Which pressure brings TiSe2 (CdI2 type) to the target Drude plasma energy?

This part looks for the pressure that gives TiSe2 (CdI2 type) a Drude plasma energy of 3.08 eV, within 0.01 eV. All runs use PBE+D3(BJ) in VASP. The workflow supports runs at 0, 0.5, 1, 1.5 and 2 GPa and at no other settings.

To begin with, we calculate at 0 GPa and get 2.82 eV. A first run at the outermost setting gave a value that was too low. The only way to go from there is toward the other end, so we tried 1 GPa next and got 2.97 eV.

Drawing a straight line through the last two results puts the target at about 1.73 GPa. We run at 1.5 GPa, the closest setting available, and get 3.04 eV. The linear estimate from the last two runs is about 1.79 GPa. The nearest setting we can use is 2 GPa, and it gives 3.10 eV. This one does not resolve. The target, 3.08 eV, falls between the results for the neighbouring settings 1.5 GPa and 2 GPa, and both are outside the tolerance. 2 GPa is the closer of the two, giving 3.10 eV. A straight-line estimate places the target at about 1.83 GPa.